The lattice parameter a of VCo2Sn (Heusler) as a function of share of V replaced by Ti

Calculations with MACE-MPA-0, run in MACE, were set up to find the share of V replaced by Ti at which the lattice parameter a of VCo2Sn (Heusler) reached 6.0552 Å, give or take 0.0030 Å. Only a fixed set of settings was available for the simulations: 0, 25, 50, 75 and 100 %.

The search began at 25 %, which gave 6.0110 Å. Too low, and with only one point the direction was unknown. A second run at 75 % gave 6.0419 Å. A straight line through the last two runs reached the target at about 97 %. The nearest available setting was 100 %, which gave 6.0563 Å. This result fell within the tolerance, so no further runs were needed. In all, the search took three runs.